Objective: find the biaxial strain in its plane at which the minimum direct gap of SbAsTe2Se (single layer) reaches 1.104 eV, within 0.040 eV. Method: GLLB-SC calculations in GPAW. Structures: relaxed in advance with PBE, not with the method used for these values. Calculations can be carried out for 0, +1.5, +3 and +6 % only, and at no other setting.

At 0 %, the first result is 1.333 eV.

Result of the first run, made at an extreme setting: too high. This leaves settings on one side only. +3 % is run next and gives 1.180 eV.

Continuing in the same direction, the run at +6 % gives 0.997 eV.

The results for the adjacent settings +3 % and +6 % enclose 1.104 eV, yet each lies outside the tolerance. The closest result belongs to +3 % and amounts to 1.180 eV. Joining the two results by a straight line gives an estimate of about +4.2 % for the target.